At which biaxial strain in the (001) plane does the strain normal to the plane of Zn3Cd2TeSe4 (Imm2) reach 2.066 %, within 0.400 %? This is determined by calculations with PBE in VASP. Calculations can be carried out at -3, -1.5, +1.5 and +3 % and at no other settings.

Run 1, at -3 %: 3.565 %. Because a crystal that is stretched in a plane usually gets thinner across it, and the value obtained so far is too high, the search was moved to +1.5 %. This run gave -1.836 %. A straight line through the last two runs reaches the target at about -1.8 %. The nearest available setting, -1.5 %, gives 1.796 %. The value is within the tolerance, and the search was stopped here, after three runs.

The runs are summarised in the following table, in order of execution.

<table>
<tr><th>strain (%)</th><th>normal strain (%)</th></tr>
<tr><td>-3</td><td>3.565</td></tr>
<tr><td>1.5</td><td>-1.836</td></tr>
<tr><td>-1.5</td><td>1.796</td></tr>
</table>